Finding a crystal with a target density of states near the Fermi level among crystals that contain iridium

Out of 11 crystals that contain iridium, which one has a density of states near the Fermi level of 0.43 states/eV per atom, to within 0.04 states/eV per atom? I calculated the candidates one by one with rVV10 in VASP 6.6.1. All structures used here come from an earlier relaxation with PBEsol.

Here is the mean atomic mass of every candidate, which is already available.

| candidate | structure | mean atomic mass (u) |
|---|---|---|
| Sc3Ir2RuP3 | Amm2 | 79 |
| Pt5Ir4 | I4/mmm | 194 |
| MnAl2Ir | P4/mmm | 75 |
| Al4CoNi2Ir | Pmmm | 60 |
| Ir4SiGe | P-6m2 | 145 |
| PtIr3 | P6_3/mmc | 193 |
| Pd2Ir7 | P-31m | 173 |
| Fe2Ni2Pt3Ir | Pmmm | 126 |
| Ni2Ir7 | P-31m | 163 |
| Ir2RuSi6 | I4/mmm | 73 |
| SrIr2 | cubic Laves | 157 |

To choose the next candidate, it helps that for crystals that contain iridium a higher mean atomic mass has mostly gone with a higher density of states near the Fermi level in earlier results. First up is Ir4SiGe, and its density of states near the Fermi level is 0.49 states/eV per atom. This is too high. Going to a lower mean atomic mass leads to Sc3Ir2RuP3, at 79 u, which gives 0.51 states/eV per atom. Sc3Ir2RuP3 does not follow the rule of thumb: its result is further from the target. So other factors besides the mean atomic mass play a role. Since the result is too high, I moved to a crystal with a lower mean atomic mass, namely Ir2RuSi6 (73 u), which gives 0.47 states/eV per atom. This crystal matches the target within tolerance, which ends the search.